Finding the strain along [1-100] under uniaxial stress that gives NbS (NiAs type) a chosen mean nearest-neighbour distance

This part searches for a value of the strain along [1-100] under uniaxial stress that brings the mean nearest-neighbour distance of NbS (NiAs type) to 2.5152 Å. Results within 0.0006 Å count as a match. The method is r2SCAN, and the program is the unnamed code. The set of possible settings is -3, -1.5, 0, +1.5 and +3 %, and no others can be run.

A first run is made at 0 %. It gives 2.5244 Å. So far the result is too high. Since stretching a crystal usually moves its atoms apart, the next setting should be −1.5 %. The run with −1.5 % gives 2.5198 Å. A straight line through the last two runs reaches the target at about −3.0 %. The nearest available setting is −3 %. It gives 2.5151 Å. The result matches 2.5152 Å within the tolerance. So the search stops after three runs.

The next table summarizes the runs. Each row is one run, in the order it was made.

| strain (%) | mean nearest-neighbour distance (Å) |
|---|---|
| 0 | 2.5244 |
| −1.5 | 2.5198 |
| −3 | 2.5151 |